## Determination of the strain along [001] under uniaxial stress that yields a target mean nearest-neighbour distance in ScN (rock salt)

For ScN (rock salt), the strain along [001] under uniaxial stress is sought at which the mean nearest-neighbour distance comes to 2.2442 Å, with a tolerance of 0.0007 Å. The runs are r2SCAN calculations performed in the unnamed plane-wave code. Calculations can be carried out only at 0, +1, +2 and +3 %.

The search begins at 0 %, where the value is 2.2490 Å.

The search began at an extreme of the available settings. The value obtained there was too high, which leaves only settings on one side. Of these, +1 % is taken next and gives 2.2444 Å. The target, 2.2442 Å, is thus reached within the tolerance after two runs.